Screening crystals of space group R3m by maximum zone-centre phonon frequency without LO shift

Which of these 9 crystals of space group R3m has a maximum zone-centre phonon frequency without LO shift of 447.97 cm⁻¹, within 7.00 cm⁻¹? We find out by running Stillinger-Weber in LAMMPS 22 Jul 2025 on one candidate at a time. From earlier calculations we already have the bulk modulus of each candidate, and we put them in a table.

| candidate | bulk modulus (GPa) |
|---|---|
| Hg7Se2S5 | 63 |
| Hg2SeS | 59 |
| Zn5TeS4 | 106 |
| Zn4HgTe5 | 50 |
| Cd5Hg2TeS6 | 61 |
| CdZnS2 | 79 |
| ZnCdTe2 | 48 |
| ZnHg4Te4Se | 46 |
| Hg5Te4Se | 44 |

For crystals of space group R3m, earlier results tell us something useful: when the bulk modulus is higher, the maximum zone-centre phonon frequency without LO shift is mostly higher too. So we let the bulk modulus steer the search. We try Hg2SeS first and find 338.64 cm⁻¹. That lands too low. We choose CdZnS2, which has a higher bulk modulus of 79 GPa, and get 448.47 cm⁻¹. That is the one we want, so we stop the search after two runs.